At which biaxial strain in the (100) plane does the in-plane stress of TiVO4 (Cmmm) come to −16.2 GPa, within 1.0 GPa? The question was answered with PBEsol calculations carried out in VASP. Runs are available at -2.4, -1.2, +1.2 and +2.4 % and at no other settings, which means the setting in question can only be one of these.

Starting at +2.4 %, the calculation gives 12.7 GPa.

It is known that more stretching needs more tensile stress. With the current value too high, this pointed the search toward +1.2 %, and the run there gave 6.8 GPa.

A linear estimate from the last two results places the target near −3.5 %. The closest setting available is −2.4 %, where the value is −16.3 GPa.

Since the value is within the tolerance, the search ends at this run, having used three runs in total.